Searching crystals that contain indium for a target shear modulus

This section identifies which of 11 crystals that contain indium has a shear modulus of 43.80 GPa, within 2.00 GPa. We calculated candidates one by one with PBEsol in the unnamed code.

For each candidate, the formation energy is known from earlier calculations, as shown in the following table.

| candidate | structure | formation energy (eV/atom) |
|---|---|---|
| Al4GaInN6 | Cm | -1.044 |
| InCuSe2 | Ima2 | -0.380 |
| Al3Ga2InSb4P2 | C2 | -0.187 |
| Sr2MnInO5F | Pmmm | -2.300 |
| GaIn3Sb3P | Pmm2 | -0.088 |
| Ga2In3As3P2 | R3m | -0.218 |
| Ba2VInO6 | P4/mmm | -2.435 |
| Al3Ga2InP6 | Pm | -0.448 |
| La3InN | Pm-3m | -0.926 |
| Ga2In5As7 | R3m | -0.206 |
| GaIn4P5 | R3m | -0.227 |

For crystals that contain indium, earlier results show that the shear modulus is mostly lower where the formation energy is higher. The search made use of this.

We began with Al3Ga2InSb4P2, which gives 32.03 GPa. The result falls short of the target. InCuSe2, with its lower formation energy of -0.380 eV/atom, gives 21.38 GPa. The result for InCuSe2 runs against the expected trend. So the formation energy does not fully determine the outcome. To raise the result, we chose Al4GaInN6, whose formation energy is lower (-1.044 eV/atom). This gives 101.46 GPa. A straight line through the last two results points to a formation energy near -0.566 eV/atom. The nearest candidate left is Al3Ga2InP6 (-0.448 eV/atom), and it gives 44.70 GPa. Its value matches 43.80 GPa within the tolerance, so this crystal is the one we looked for.